The question is which biaxial strain in the (001) plane brings the density of K2NiO2 (I4/mmm) to 2.982 g/cm³, within 0.007 g/cm³. Calculations with PBEsol in VASP answer it. Runs are possible only at -3, -2, -1 and 0 %.

At 0 %, the first result is 2.892 g/cm³.

So far the result is too low. Since stretching a crystal usually lowers its density, the next setting is −1 %. It gave 2.936 g/cm³.

The linear estimate from the last two runs is about −2.0 %. The closest setting on offer is −2 %. The result is 2.981 g/cm³.

The value falls inside the tolerance. The search took three runs in all.